Searching crystals of space group P2/m for a given mean nearest-neighbour distance

We search 13 crystals of space group P2/m for a mean nearest-neighbour distance of 2.70 Å, within 0.03 Å. The calculations use r2SCAN in the unnamed plane-wave code. One candidate is done at a time. Candidates and their known mean atomic mass:

```
candidate   mean atomic mass (u)
GeSn3O8                    46.40
Ti3NbO8                    30.37
ZrNbMo2                    94.01
HfNbMo2                   115.82
TiNbMo2                    83.17
CoNi2RuSi8                 41.84
SrEuO2                     67.89
CsRbBi2F8                  65.69
Bi4S3O3                    98.01
TaNb2In                   120.40
MgNbMo2                    77.28
HgSnPb2S4                 107.74
ZrSiGe2O8                  32.71
```

Earlier results for crystals of space group P2/m show a trend. Those with a higher mean atomic mass mostly have a larger mean nearest-neighbour distance. This guides the choice.

The first candidate is Ti3NbO8. Its mean nearest-neighbour distance comes out at 1.97 Å.

The result is below the target. So the next pick is ZrNbMo2, with a higher mean atomic mass of 94.01 u. It gives 2.76 Å.

Linear estimate from the last two results: a mean atomic mass of about 89.18 u. The nearest remaining candidate is TiNbMo2 (83.17 u). Result: 2.72 Å.

The result is within the tolerance. The search ends with this crystal.